A search over crystals of space group P-31m that contain oxygen for a set elastic constant C13

Exercise: which of 10 crystals of space group P-31m that contain oxygen has an elastic constant C13 of 64.57 GPa, within 2.00 GPa? The elastic constant C13 is calculated with SevenNet-0 in SevenNet 0.13.0, one candidate at a time.

Each candidate's mean nearest-neighbour distance is known from earlier calculations and is shown in the table.

```
candidate,mean nearest-neighbour distance (Å)
Na5Pb2O6,2.188
NiSb2O6,2.035
Sn6O,2.435
PbAs2O6,1.952
NiAs2O6,1.892
Au5Pb2O6,2.151
ZrGe2O6,1.937
Cu5Pb2O6,1.976
NiP2O6,1.767
PbSb2O6,2.088
```

To choose, we look at earlier results for crystals of space group P-31m that contain oxygen. There, a lower elastic constant C13 mostly goes with a larger mean nearest-neighbour distance.

1. First we calculate Sn6O. This gives 60.68 GPa.
2. The value falls short of the target. Next is Na5Pb2O6, with a smaller mean nearest-neighbour distance, namely 2.188 Å. The calculation gives 29.97 GPa.
3. For Na5Pb2O6 the value moved the wrong way. The rule of thumb fails here. The mean nearest-neighbour distance alone does not decide the result. We continue. We are too low. A crystal with a smaller mean nearest-neighbour distance should help. PbAs2O6 has 1.952 Å and gives 57.42 GPa.
4. A straight line through the last two results puts the target at a mean nearest-neighbour distance of about 1.891 Å. Of the crystals left, NiAs2O6 comes nearest, with 1.892 Å. It gives 63.79 GPa.

This matches the target of 64.57 GPa, so this crystal is the answer.